**Finding the wanted Debye temperature among crystals of space group R-3**

Which of 14 crystals of space group R-3 has a Debye temperature of 407 K, to within 10 K? I answer it with PBEsol in the unnamed plane-wave code, one candidate after another.

The table below lists the mean nearest-neighbour distance of each candidate from earlier calculations.

\begin{tabular}{lr}
\hline
candidate & mean nearest-neighbour distance (Å) \\
\hline
GaInS3 & 2.438 \\
Sr3TeO6 & 2.099 \\
TeSeO6 & 1.827 \\
AlGa8Ni6 & 2.413 \\
Y2ZnNiO6 & 1.952 \\
Li2NbVO6 & 1.904 \\
NiPt3As8 & 2.415 \\
MgHfSe3 & 2.639 \\
La2TiPbO6 & 2.099 \\
LiTa2CuO6 & 1.980 \\
MnNiC2O6 & 1.454 \\
In2O3 & 2.124 \\
Mg6TeSeO12 & 1.914 \\
MnFeC2O6 & 1.460 \\
\hline
\end{tabular}

Among crystals of space group R-3, a larger mean nearest-neighbour distance mostly goes with a lower Debye temperature, according to earlier results. That guides which candidate I try.

NiPt3As8 goes first, at 375 K. Since the result lies below the target, I pick In2O3, whose mean nearest-neighbour distance is smaller at 2.124 Å. It gives 413 K. This lies within the tolerance, so the search ends with this crystal after two runs.